In this example we had 15 crystals that contain yttrium and wanted to find one with a maximum zone-centre phonon frequency without LO shift of 581.6 cm⁻¹, within 20.0 cm⁻¹. We calculated the maximum zone-centre phonon frequency without LO shift with PET-OMat-S in UPET 0.3.1, one candidate at a time.

For each candidate, the bulk modulus was available from earlier calculations, and we gathered these values into the table below.

| candidate | structure | bulk modulus (GPa) |
|---|---|---|
| Y2Re4GeSnC2 | Amm2 | 176 |
| Li2Y2MgSn | P-6m2 | 40 |
| LuYMgAl | F-43m | 54 |
| Y2GaAg | P4/mmm | 63 |
| YRhRu2Si2 | Cmmm | 179 |
| Y2Fe3Ru3Si4 | P2/m | 155 |
| Na3SrYSe4 | P-43m | 30 |
| Y2Se3 | Immm | 41 |
| YSc2N3 | I4/mmm | 174 |
| Y3Sc2GaN6 | P3m1 | 169 |
| Y2MgP2Br2 | R3m | 34 |
| YMgPt | P-62m | 83 |
| YScAl2N4 | R3m | 195 |
| Y2AlGaPd8 | Cmmm | 127 |
| Y4ScAs5 | I4/m | 74 |

Our choice was guided by earlier results for crystals that contain yttrium. In those, a higher bulk modulus had mostly come with a higher maximum zone-centre phonon frequency without LO shift.

We started with Y2Re4GeSnC2. Its maximum zone-centre phonon frequency without LO shift was 882.2 cm⁻¹.

This was too high, so next we chose a crystal with a lower bulk modulus: YMgPt, whose bulk modulus is 83 GPa. It gave 286.9 cm⁻¹.

A straight line through the last two results put the target at a bulk modulus of about 129 GPa. Of the candidates left, Y2AlGaPd8 came nearest (127 GPa), and it gave 338.8 cm⁻¹.

Too low. We moved to a crystal with a higher bulk modulus and chose YSc2N3, at 174 GPa. Its result was 572.8 cm⁻¹.

This was the crystal we had been looking for, so the search stopped here.